Crystals of space group Cm: selection by volume per atom

Objective: a volume per atom of 15.8 Å³ ± 0.7 Å³ among 15 crystals of space group Cm. Method: PET-OMAD-S in UPET 0.3.1, one candidate per run.

Values of mean atomic mass, available for all candidates, are given in the following table.

```
candidate,mean atomic mass (u)
Al5InAs6,58.27
Zn2Cd3Se3S2,76.90
YScGa4N6,41.40
Al2GaInN4,36.82
Y2Al3SiSn,57.94
Cu2HgPbSeS3,88.75
Al2Ga3Sb5,87.19
Cd4TeSe2S,95.91
AlGaIn4As2P4,69.14
Mg2Hg2Te3Se,113.95
Al3Ga3InSb7,89.80
Al3CuAg,50.47
Ba2Mg4BiAs3,80.56
Ti3N2O3,27.45
SiPb2C,113.62
```

Earlier results for crystals of space group Cm show that those with a higher mean atomic mass mostly have a larger volume per atom. This guides the choice of candidates.

The search begins with Y2Al3SiSn, for which the result is 20.5 Å³.

This is too high, so a crystal with a lower mean atomic mass is next: YScGa4N6, with 41.40 u. It gives 12.7 Å³.

The last two results, joined by a straight line, point to a mean atomic mass of roughly 47.97 u. Next: Al3CuAg (50.47 u), result 15.0 Å³.

Search stopped. Judging by the results and the rule that guided the search, the mean atomic mass of the wanted crystal should lie between 50.47 u and 57.94 u. None of the candidates left untried has a mean atomic mass in that range. The closest result came from Al3CuAg, at 15.0 Å³. In total, three runs were made.